Calculations with MACE-MPA-0 in MACE seek the strain along [100] under uniaxial stress at which the density of Pd4SiGe3 (I4mm) equals 9.072 g/cm³, within 0.005 g/cm³. The possible settings are -2.4, -1.6, -0.8 and 0 %. Values between them were not calculated.

The first run is made at 0 %. The result is 8.996 g/cm³.

The last result was too low. In general, stretching a crystal usually lowers its density. This led to −1.6 % as the next setting, with a result of 9.069 g/cm³. The value is within the tolerance of the target, so the search stopped.